This section asks what share of S replaced by Se brings the lattice parameter a of Cd4TeS3 (Amm2) to 4.3176 Å. A tolerance of 0.0070 Å applies, and the calculations use PBE in VASP 6.6.1. Calculations are available only at 0, 33.3, 66.7 and 100 %.

The initial run is made at 66.7 % and gives 4.4133 Å. The target lies below this value. A second run at 33.3 % is needed to see which way the value moves. It returns 4.3643 Å.

A linear estimate from the last two results points to about 1 %. The closest setting that can be used is 0 %. It yields 4.3185 Å. The target of 4.3176 Å is thus met within the tolerance. The search ends after three runs.